**Adjusting the biaxial strain in the (001) plane to set the density of AlCoAgAs (Pm)**

Calculations at the PBE level in VASP 6.6.1 were used to locate the biaxial strain in the (001) plane at which AlCoAgAs (Pm) attains a density of 7.183 g/cm³, to within 0.008 g/cm³. Runs can be carried out only at -2.25, -1.5, -0.75 and 0 %, with no intermediate settings.

The first run, at 0 %, gives 7.137 g/cm³.

It is known that stretching a crystal usually lowers its density. As the value reached so far is too low, the search moves to the side this points to, where −1.5 % gives 7.237 g/cm³.

From a straight line through the last two points, the target should lie at roughly −0.69 %. The run at −0.75 %, the nearest setting available, yields 7.185 g/cm³.

This agrees with the target of 7.183 g/cm³ within the tolerance, and the search therefore ends here.